The task is to find the pressure that brings the density of InTe (rock salt) to 7.3 g/cm³, within 0.1 g/cm³, with PBEsol calculations in VASP 6.6.1. Calculations are available only at 0, 1.5, 3 and 6 GPa.

The search starts at 6 GPa, which gives 7.6 g/cm³. It is known that pressure raises the density. As the current value is too high, the next run uses 3 GPa and gives 7.3 g/cm³. With this value inside the tolerance, no further runs are needed.